The goal is a surface energy of 1.06 J/m², to within 0.03 J/m², among 12 films that contain indium. Candidates are calculated one after another with PET-OMat-S in UPET 0.3.1. Previous calculations provide the mean nearest-neighbour distance for each candidate, shown in the table.

| candidate | crystal structure | film | mean nearest-neighbour distance (Å) |
|---|---|---|---|
| InCd2CuS4(100) | I-42m | 8.5 Å | 2.412 |
| Al2In3As2P3(010) | Cm | 4.1 Å | 2.410 |
| Al4InSb5(100) | Imm2 | 4.5 Å | 2.665 |
| InCuTe2(110) | I-42d | 8.9 Å | 2.617 |
| InNi2Sb(010) | Pmn2_1 | 18.3 Å | 2.563 |
| ZnAlInO4(11-20) | R3m | 8.2 Å | 1.924 |
| Ga2InBi3(100) | I-4m2 | 9.3 Å | 2.830 |
| In5Sb3As2(11-20) | R3m | 6.7 Å | 2.771 |
| InN(001) | rock salt | 7.0 Å | 2.322 |
| ZnInAsTe(11-20) | R3m | 8.6 Å | 2.561 |
| Ga3In2As4P(100) | I-4m2 | 8.2 Å | 2.506 |
| GaInBiAs(11-20) | R3m | 11.0 Å | 2.604 |

The mean nearest-neighbour distance serves as a guide here, since earlier results for films that contain indium show that a larger mean nearest-neighbour distance mostly comes with a lower surface energy.

The calculation for Ga2InBi3(100), the first candidate, yields 0.28 J/m². Below the target. Next is InN(001), whose mean nearest-neighbour distance is smaller at 2.322 Å, with a result of 0.67 J/m². The value falls short of the target, so the next candidate has a smaller mean nearest-neighbour distance. ZnAlInO4(11-20), at 1.924 Å, gives 1.05 J/m². After three runs, ZnAlInO4(11-20) gives 1.05 J/m², which meets the target.